The question is which of 14 crystals that contain barium reaches a maximum zone-centre phonon frequency without LO shift of 132 cm⁻¹ within 20 cm⁻¹. Calculations with PBE in CP2K 2026.2 address one candidate at a time. Earlier calculations give the following values of mean nearest-neighbour distance for the candidates.

| candidate | mean nearest-neighbour distance (Å) |
|---|---|
| BaHfS3 (P3m1) | 2.68 |
| Ba2TiTaO6 (Fm-3m) | 2.20 |
| Ba2TeO (P3m1) | 2.81 |
| Ba2SI2 (Ibam) | 3.22 |
| Ba2TiTaO6 (P4/mmm) | 2.19 |
| BaSrSO (R3m) | 2.85 |
| BaCaSn2O6 (P4/mmm) | 2.23 |
| Ba2HfTiS6 (Fm-3m) | 2.65 |
| Ba2IN (R-3m) | 3.06 |
| BaSrZn2Ge2 (P-6m2) | 2.86 |
| BaPbPI (Pmm2) | 3.01 |
| BaTiO3 (R3m) | 2.06 |
| Ba2SeS (P4/mmm) | 3.28 |
| BaSrZr2Se6 (P-6m2) | 2.88 |

For crystals that contain barium, earlier results indicate that maximum zone-centre phonon frequencies without LO shift mostly fall as mean nearest-neighbour distances rise. Candidates are chosen accordingly. First candidate: Ba2TeO. Its maximum zone-centre phonon frequency without LO shift is 306 cm⁻¹. A candidate with a larger mean nearest-neighbour distance should bring the value down. The next one is Ba2SI2, whose mean nearest-neighbour distance is 3.22 Å, and it gives 257 cm⁻¹. Too high. Next is Ba2SeS, with the larger mean nearest-neighbour distance of 3.28 Å, giving 140 cm⁻¹. This is the crystal that was sought. The search ends.